This section determines the strain along [11-20] under uniaxial stress that brings the density of SiGe2 (P3m1) to 4.47 g/cm³ within 0.01 g/cm³. The calculations use Tersoff in LAMMPS 22 Jul 2025. The calculations cover only the settings -2, -1, 0, +1 and +2 %.

The search opens with a run at 0 %. It yields 4.42 g/cm³.

So far the value is too low. Given that stretching a crystal usually lowers its density, the search turns to −2 %, where the calculation yields 4.47 g/cm³. Here the result reaches the target of 4.47 g/cm³ within the tolerance, and the search ends.